Biaxial strain in the (001) plane as a control on the density of WSe3 (P-42_1m)

The study seeks the biaxial strain in the (001) plane at which WSe3 (P-42_1m) has a density of 5.252 g/cm³, within 0.010 g/cm³. We run PBE+D3(BJ) in VASP 6.6.1 to find it. Runs are available at -1.6, -0.8, 0, +0.8 and +1.6 % and at no other setting.

Our first run uses 0 % and returns 5.209 g/cm³.

The value so far is too low. Since stretching a crystal usually lowers its density, the search moves to −1.6 %, which gives 5.348 g/cm³.

From the last two runs, a linear estimate puts the target at about −0.49 %. The run at −0.8 %, the nearest available setting, returns 5.276 g/cm³.

Settings −0.8 % and 0 % are neighbours, and their results enclose the target of 5.252 g/cm³. Neither result lies within the tolerance, so the search stops without a match. The nearest result belongs to −0.8 % (5.276 g/cm³), and a straight line between the two reaches 5.252 g/cm³ at roughly −0.51 %.

The next table gives each run from the description above in its original order.

<table>
<tr><th>strain (%)</th><th>density (g/cm³)</th></tr>
<tr><td>0</td><td>5.209</td></tr>
<tr><td>−1.6</td><td>5.348</td></tr>
<tr><td>−0.8</td><td>5.276</td></tr>
</table>